Calculations with MACE-MPA-0, run in MACE, are made one candidate at a time to find which of 13 crystals of space group Pmma reaches a maximum zone-centre phonon frequency without LO shift of 460.41 cm⁻¹, within 30.00 cm⁻¹.

The table below lists the mean atomic mass of each candidate, which is already known.

```
candidate  mean atomic mass (u)
RbCaIBr2                  82.45
LaGeNO2                   51.51
FeCoNi2                   58.04
CsCaIBr2                  91.94
HfTa3Si4                 104.21
InAg3O2                   78.40
InPd2Sb                  112.36
VCrB4                     24.36
KCaIBr2                   73.18
LaZrNO2                   55.23
BaCuO2                    58.22
WMoO6                     46.97
TiSiO4                    23.32
```

The choice here is guided by earlier results for crystals of space group Pmma: a higher mean atomic mass mostly comes with a lower maximum zone-centre phonon frequency without LO shift. We start with RbCaIBr2, which gives 188.13 cm⁻¹. Since the value is too low, we turn to BaCuO2, with a lower mean atomic mass of 58.22 u. The result is 462.37 cm⁻¹. This crystal meets the target within the tolerance, which ends the search after two runs.